The aim is to find, among 10 crystals that contain tellurium, one with a band gap of 1.8 eV to within 0.1 eV. I compute the band gap for one candidate at a time using PBE0 in VASP. The structures used here had been relaxed beforehand with PBEsol, a different method. The mean atomic mass is already known for every candidate and is listed below.

| candidate | mean atomic mass (u) |
|---|---|
| Zn6Te3Se2S (P31m) | 80 |
| Ca2TeSe (P4/mmm) | 72 |
| TaTe4 (P4/mcc) | 138 |
| Zn6TeS5 (P31m) | 57 |
| LiGaTe2 (I-42d) | 83 |
| Ta2Te2O9 (Fdd2) | 59 |
| Pb2TeSe (C2/m) | 155 |
| MgMnTe2 (P3m1) | 84 |
| GaInCu2Te4 (I-4) | 103 |
| Zn3BeTe4 (R3m) | 89 |

Earlier results for crystals that contain tellurium show that those with a higher mean atomic mass mostly have a smaller band gap. I use this trend to guide the choice of the next candidate. I begin with Zn3BeTe4 and find a band gap of 3.2 eV. The result exceeds the target. I therefore choose TaTe4, whose mean atomic mass is higher at 138 u, and obtain 0.0 eV. A straight line through the last two results puts the target at a mean atomic mass of about 110 u. Of the remaining candidates, GaInCu2Te4 (103 u) comes closest and gives 1.8 eV. I therefore take this crystal as the one I was looking for, since its result meets the target within the tolerance. In total I made three runs.